# Finding the pressure that gives SiC (P6_3mc) a chosen lattice parameter a

The aim is to find the pressure for which SiC (P6_3mc) has a lattice parameter a of 3.045 Å, with a tolerance of 0.002 Å. Each run is a calculation with r2SCAN in VASP. Results can be looked up for the settings 0, 2.5, 5, 7.5 and 10 GPa, but not for any intermediate setting.

We start at 10 GPa, which gives 3.036 Å.

At this point the result is too low. It is known that pressure usually shortens the lattice parameters. The search therefore continues with 7.5 GPa, and the value becomes 3.045 Å. With this result the target of 3.045 Å is met, and the search ends.